# Strain along [001] under uniaxial stress needed for Sr2NiTeO6 (I4/m) to reach a target uniaxial stress

At which strain along [001] under uniaxial stress does the uniaxial stress of Sr2NiTeO6 (I4/m) come to 1.519 GPa, within 0.200 GPa? r2SCAN calculations in the unnamed plane-wave code were used to find out. The available runs covered -1, -0.5, +0.5 and +1 %, and nothing in between or beyond.

A first calculation at +0.5 % returned 0.847 GPa. It was known that more stretching needs more tensile stress. As the current value was too low, the search moved to +1 %, which gave 1.613 GPa. The tolerance was met, and the search ended here.